Goal: one of 12 crystals of four elements with a maximum zone-centre phonon frequency without LO shift of 170 cm⁻¹, within 20 cm⁻¹. Candidates are calculated singly with PET-OMat-S in UPET 0.3.1.

I list below the known bulk modulus of the candidates, as obtained in earlier calculations.

```
candidate     structure  bulk modulus (GPa)
CoNi2PdB4            Pm                 250
SrFe2SnO6        P4/mmm                 141
Al3Ga2Sb3As2        R3m                  52
TaNbCr2N2          P4mm                 295
Ge5TeSe2S2         R-3m                  55
Sr10As5Br4Cl       R-3m                  26
AlGaSbAs           P3m1                  54
Al2Ga4As5P           Cm                  64
Fe3CoNi5Pt3        Pmmm                 172
CrCuAsI             R3m                  51
MnFeNi4Pd2        P-4m2                 162
BiSb3Te5Se           Cm                  10
```

In earlier results for crystals of four elements, the maximum zone-centre phonon frequency without LO shift was mostly higher when the bulk modulus was higher. This guides the search.

The first candidate is SrFe2SnO6, with a maximum zone-centre phonon frequency without LO shift of 561 cm⁻¹. Above the target. A crystal with a lower bulk modulus comes next, BiSb3Te5Se with 10 GPa, giving 163 cm⁻¹. That matches the target of 170 cm⁻¹ within the tolerance, and I stop after two runs.